Among 12 crystals of space group R-3m, the aim is to find one with a Fermi velocity of 7.7 ×10⁵ m/s, within 0.3 ×10⁵ m/s, by calculating the Fermi velocity with LDA in CP2K for one candidate after another. The table below summarises the mean nearest-neighbour distance of the candidates, known from earlier calculations.

| candidate | mean nearest-neighbour distance (Å) |
|---|---|
| InHg | 2.9786 |
| CuO2 | 1.9164 |
| B2PN | 1.9044 |
| Al2PN | 2.2017 |
| ZrTiN2 | 2.1524 |
| InTl | 3.3161 |
| GaInTe2 | 2.9562 |
| In2PN | 2.4687 |
| GaAlAs2 | 2.6129 |
| Ti2CO | 2.0912 |
| MgAl | 2.9820 |
| Ga2PN | 2.2712 |

The choice is guided by earlier results for crystals of space group R-3m: in these, a larger mean nearest-neighbour distance mostly comes with a higher Fermi velocity.

1. Calculated first, Ti2CO gives 5.1 ×10⁵ m/s.
2. The value falls short, so the choice falls on a larger mean nearest-neighbour distance: In2PN (2.4687 Å) yields 7.2 ×10⁵ m/s.
3. By a linear estimate from the last two results, the target corresponds to a mean nearest-neighbour distance of about 2.5586 Å. The closest remaining candidate, GaAlAs2 at 2.6129 Å, gives 7.5 ×10⁵ m/s.

The crystal thus meets the target within the tolerance, and the search ended.